# Finding the right biaxial strain in its plane for the ionisation energy of SnSe2 (single layer)

Which biaxial strain in its plane puts the ionisation energy of SnSe2 (single layer) at 6.699 eV, allowing 0.020 eV either way? Runs with HSE06@PBE in GPAW provide the answer. These calculations start from structures relaxed with PBE. Runs were possible at a fixed set of values, namely -1.2, 0, +1.2 and +2.4 %.

The first run, at 0 %, gives 6.506 eV.

This falls short of the target. With only one run, the right direction is unknown. A second run at +1.2 % gives 6.607 eV.

Following a straight line through the last two points leads to about +2.3 %. The nearest setting on offer is +2.4 %, and it yields 6.697 eV.

This meets the target closely enough, and the search ends.